The task was to find the pressure at which the volume per atom of AlN (wurtzite) reached 10.477 Å³, within 0.030 Å³. This was determined with CHGNet 0.3.0 calculations in the chgnet package. The available runs covered 0, 3, 6, 9 and 12 GPa, and nothing in between or beyond.

A first calculation at 0 GPa returned 10.625 Å³. The last result was too high. The next setting, 3 GPa, was chosen on the side indicated by the fact that pressure lowers the volume per atom. It gave 10.467 Å³.

The result met the target of 10.477 Å³ within the tolerance, so no further runs were made. Interpolated between the runs, exactly 10.477 Å³ would have been reached at about 2.81 GPa.